**Determination of the biaxial strain in the (0001) plane at which AlIn3P4 (R3m) attains a specified density**

At which biaxial strain in the (0001) plane does the density of AlIn3P4 (R3m) come to 4.20 g/cm³, to within 0.01 g/cm³? This is answered here by PBEsol calculations using ABINIT 10.8.3. Runs are limited to the following settings: -2, -1, 0, +1 and +2 %.

The first run, at 0 %, gives 4.26 g/cm³.

So far the value is too high. It is known that stretching a crystal usually lowers its density, and the search is therefore moved to +1 %, where 4.20 g/cm³ results.

The result agrees with the target, 4.20 g/cm³, to within the tolerance. The search is therefore stopped.